At which biaxial strain in the (0001) plane does Cu (hcp) have a mean nearest-neighbour distance of 2.5187 Å, to within 0.0007 Å? Calculations with r2SCAN in VASP 6.6.1 are used to answer this. The available settings are 0, +1.5, +3 and +4.5 %, and runs at settings in between are not possible.

A first run at 0 % comes out at 2.5324 Å.
Starting from an end setting gave a result that is too high. The search therefore proceeds in the one direction left open, to +1.5 %, where the result is 2.5285 Å.
Using a straight line through the two latest results gives about +5.3 %, and the run at +4.5 %, the nearest setting, gives 2.5185 Å.
Here the result falls within the tolerance around the target 2.5187 Å, and the search ends.